**Search among sheets that contain gallium for a wanted minimum direct gap**

Calculations with LDA in GPAW 26.7.0 were run one candidate at a time to find which of 12 sheets that contain gallium had a minimum direct gap of 1.0 eV, within 0.1 eV. The table below gives the mean nearest-neighbour distance for each candidate, taken from calculations made earlier.

```
candidate                        form  mean nearest-neighbour distance (Å)
GaGeTe                   single layer                               2.4864
GaInTe2    parallel, Te over a hollow                               2.6441
GaTlSeS                  single layer                               2.4919
GaSnBiSe4                single layer                               2.7499
Ga2SeS                   single layer                               2.3827
GaS                          4 layers                               2.3258
GaSbTe2S                 single layer                               2.7162
GaSe                         2 layers                               2.4293
GaTe                         2 layers                               2.5231
GaSBr                    single layer                               2.4350
Ga2TeSe                  single layer                               2.4757
GaP                      single layer                               2.2437
```

We used a trend seen in earlier results for sheets that contain gallium: a larger mean nearest-neighbour distance mostly went with a smaller minimum direct gap. We started with GaS, which gave 1.9 eV. That was too high, so a crystal with a larger mean nearest-neighbour distance came next: GaTe, whose mean nearest-neighbour distance was 2.5231 Å. It gave 1.3 eV. Drawing a straight line through the last two results gave a mean nearest-neighbour distance of about 2.6218 Å for the target. We chose GaInTe2, whose mean nearest-neighbour distance of 2.6441 Å was nearest among those left, and obtained 1.0 eV. That result matched 1.0 eV within the tolerance, so the search stopped after three runs.